Which pressure gives AuSn (NiAs type) the wanted lattice parameter c

I want the pressure at which AuSn (NiAs type) has a lattice parameter c of 5.5698 Å, to within 0.0020 Å. To find it, I run PBE+D3(BJ) calculations in CP2K 2026.2. For the calculations, I am limited to 0, 0.5, 1, 1.5 and 2 GPa.

At 0 GPa I obtain 5.5867 Å. So far the value is too high. From physics, pressure usually shortens the lattice parameters. I therefore continue with 0.5 GPa, and the result is 5.5779 Å. A linear estimate from the last two runs puts the target at about 0.96 GPa. I use the nearest setting, 1 GPa, and obtain 5.5699 Å. This is within the tolerance, so the search ends here after three runs.